Here we look for a strain along [001] under uniaxial stress that brings the band gap of Si2N2O (Cmc2_1) to 4.921 eV. The tolerance is 0.007 eV. The runs use PBEsol+D3 in GPAW 26.7.0. We did not relax the structures with the same method. That step was done with PBE. Pick from -1, -0.5, 0, +0.5 and +1 %. Those are the only settings we can run.

The first run, at +0.5 %, gives 4.821 eV. Too low. We do not yet know which way the setting should move. A second run at 0 % gives 4.856 eV. Draw a straight line through the last two results. It hits the target near −0.93 %. We run at −1 %, the closest setting we have, and get 4.920 eV. That is within the tolerance, so the search stops here.